Using the unnamed code with r2SCAN, I went through 16 films with (100) faces that contain germanium one at a time to find one with a work function of 4.45 eV, within 0.07 eV. We already have the mean nearest-neighbour distance for all candidates from earlier calculations:

| candidate | crystal structure | film | mean nearest-neighbour distance (Å) |
|---|---|---|---|
| CaNiGe(100) | P4/nmm | 6.2 Å | 2.5226 |
| PdPtGe2(100) | Pmn2_1 | 7.3 Å | 2.4650 |
| TiNiGe2(100) | Pmn2_1 | 9.7 Å | 2.4571 |
| TiGe2(100) | Fddd | 4.9 Å | 2.4181 |
| WSiGe(100) | I4mm | 4.9 Å | 2.5034 |
| LaIrGe3(100) | I4mm | 6.7 Å | 2.5769 |
| V2CoRhGe2(100) | Pmn2_1 | 5.6 Å | 2.3428 |
| TiTaSi2Ge2(100) | C2 | 8.5 Å | 2.5309 |
| Hf2Ge3Pb(100) | – | 8 Å, Pb at the surface | 2.7424 |
| Hf2Ti2Si6GeSn(100) | – | 9 Å, Sn at the surface | 2.5618 |
| BaMgAgGe2(100) | I-4m2 | 6.8 Å | 2.7554 |
| WGe2(100) | I4/mmm | 14.9 Å | 2.6502 |
| LuNi2Ge2(100) | I4/mmm | 8.1 Å | 2.4167 |
| BaMg2Ge2(100) | I4/mmm | 4.6 Å | 2.7318 |
| Y2Ni2Ge(100) | Immm | 6.1 Å | 2.5504 |
| Ni4PdSi2Ge(100) | – | 9 Å, Pd at the surface | 2.3008 |

Among films with (100) faces that contain germanium, a larger mean nearest-neighbour distance has mostly gone with a smaller work function in earlier results, so the search uses that as a guide.

1. First candidate: Ni4PdSi2Ge(100). Its work function comes out at 4.81 eV.
2. That's too high, so next is a crystal with a larger mean nearest-neighbour distance: V2CoRhGe2(100), at 2.3428 Å. It gives 4.61 eV.
3. A straight line through the last two results puts the target at a mean nearest-neighbour distance of about 2.3764 Å. Among the remaining candidates, LuNi2Ge2(100) comes nearest, at 2.4167 Å. It gives 4.41 eV.

That matches the target of 4.45 eV, and the search is done after three runs.